**Identifying crystals of space group I-4m2 with a target volume per atom**

The aim is to identify, from 17 crystals of space group I-4m2, a crystal whose volume per atom equals 11.97 Å³ with a tolerance of 0.70 Å³. Candidates are calculated one after another with revPBE+D3(BJ) in CP2K. Known values of the mean atomic mass for all candidates are summarised as follows.

| candidate | mean atomic mass (u) |
|---|---|
| Ga4InP5 | 54.86 |
| Ca4SbBr2N | 56.99 |
| Hg5TeSe4 | 144.64 |
| Sn2CO2 | 56.29 |
| Zn2HgTe2Se | 110.92 |
| Ge2CO2 | 37.85 |
| Cd5TeSe4 | 100.55 |
| Ga4InAs5 | 76.83 |
| Zn5TeSe4 | 77.04 |
| Mg5TeSe4 | 56.50 |
| Ga4InN5 | 46.37 |
| Pb2CO2 | 91.68 |
| Cd2HgSe2S | 102.57 |
| Ga4InSb5 | 100.25 |
| Al3Ga2As5 | 59.50 |
| Cd2PbSe2S | 103.67 |
| Cd2HgTe2Se | 126.60 |

Earlier results for crystals of space group I-4m2 indicate that those with a higher mean atomic mass mostly also have a larger volume per atom, and this trend guides the choice of candidates.

The search starts with Sn2CO2, yielding 14.59 Å³. As this exceeds the target, a crystal with a lower mean atomic mass is chosen next: Ga4InN5, with 46.37 u, which gives 12.32 Å³. As this matches the target within the tolerance, the crystal sought has been found and the search terminates.